Which of 11 crystals that contain antimony has an effective electron mass of 0.24 mₑ, to within 0.02 mₑ? We calculate the effective electron mass for one candidate at a time, using PBE in CP2K. Before these calculations, the structures were relaxed with PBEsol, a different method.

From earlier calculations we have the minimum direct gap for each candidate. These values are shown below.

| candidate | minimum direct gap (eV) |
|---|---|
| Ta2NbSbO10 (Pmm2) | 1.683 |
| TaSbO5 (Cmcm) | 1.284 |
| SbF3 (Pnma) | 4.946 |
| LiSbO2 (C2/c) | 2.041 |
| KSbO2 (C2/c) | 1.866 |
| Al4GaSbAs4 (R3m) | 0.724 |
| Li2TaSbO6 (R-3) | 3.390 |
| Al4SbAs3 (Cm) | 0.910 |
| Al2SbAs (F-43m) | 0.504 |
| NbSn2SbO6 (Amm2) | 1.325 |
| Al6GaSb7 (I-4m2) | 0.986 |

Among crystals that contain antimony, earlier results show that a larger minimum direct gap mostly goes with a larger effective electron mass. This trend helps us decide which candidate to try next.

The search opens with KSbO2, whose effective electron mass is 0.67 mₑ.

The value lies above the target, so the next candidate should have a smaller minimum direct gap. We take TaSbO5, with 1.284 eV, and obtain 0.43 mₑ.

From a linear estimate through the last two results, the target should lie at a minimum direct gap near 0.823 eV. Of the candidates still open, Al4SbAs3 at 0.910 eV is nearest. It gives 0.12 mₑ.

The straight line through the two latest results meets the target at a minimum direct gap of about 1.055 eV. Among the remaining crystals Al6GaSb7, with 0.986 eV, is closest, and its result is 0.16 mₑ.

We now check whether any candidate remains worth computing. The results collected so far, interpreted through the rule that guided the search, indicate that the wanted crystal has a minimum direct gap between 0.986 eV and 1.284 eV. Among the untried candidates there is none with a minimum direct gap in that range, so the search for 0.24 mₑ ends here after four runs. The closest value we reached was 0.16 mₑ, belonging to Al6GaSb7.